Determination of the strain along [001] under uniaxial stress that gives Mg2SiGeO6 (Cc) a specified volume per atom

The search concerns Mg2SiGeO6 (Cc) and asks which strain along [001] under uniaxial stress brings its volume per atom to 10.454 Å³, within 0.010 Å³. The answer is obtained from r2SCAN calculations in VASP. Calculations are available only at -2.4, -1.2, 0, +1.2 and +2.4 %.

The first run, at 0 %, gives 10.482 Å³.

So far the result is too high. It is known that stretching a crystal usually gives it more volume. The search therefore moves to -1.2 %, and the result there is 10.408 Å³. Although 10.454 Å³ lies between the results for -1.2 % and 0 %, which are adjacent among the available settings, both results lie outside the tolerance. The best available setting is therefore 0 %, with 10.482 Å³. Linear interpolation between the two gives approximately -0.5 % as the point where the target would be met.